Using PBEsol in VASP 6.6.1, we look for the strain along [001] under uniaxial stress at which Nb2O5 (Cmmm) has a density of 4.555 g/cm³, give or take 0.006 g/cm³. The workflow supports runs at -1, 0, +1 and +2 % and at no other settings.

The first run, at 0 %, gives 4.598 g/cm³.

With the value too high at this point, the physics helps: stretching a crystal usually lowers its density. Following that, the next setting is +2 %, which gave 4.520 g/cm³.

A linear estimate based on the last two runs gives about +1.1 %. The closest available choice is +1 %, which yields 4.559 g/cm³.

That falls within the tolerance, which finishes the search after three runs.

Here is a summary of all the runs above, listed in the order we ran them.

```
strain (%),density (g/cm³)
0,4.598
2,4.520
1,4.559
```